Determination of the pressure that gives HfTiO4 (P-4m2) a specified minimum direct gap

At which pressure does the minimum direct gap of HfTiO4 (P-4m2) come to 2.40 eV, within 0.01 eV? Calculations with PBEsol, performed in ABINIT 10.8.3, are used to answer this. The geometries were taken from an earlier relaxation with PBE. Calculations are available only at the following settings: 0, 5, 10 and 20 GPa.

An initial run is made at 20 GPa and gives 2.47 eV.

With the first run at the limit of the range giving too high a value, the remaining settings all lie on one side of it. Of these, 5 GPa is taken next. The result is 2.40 eV. This satisfies the tolerance, and the search is concluded.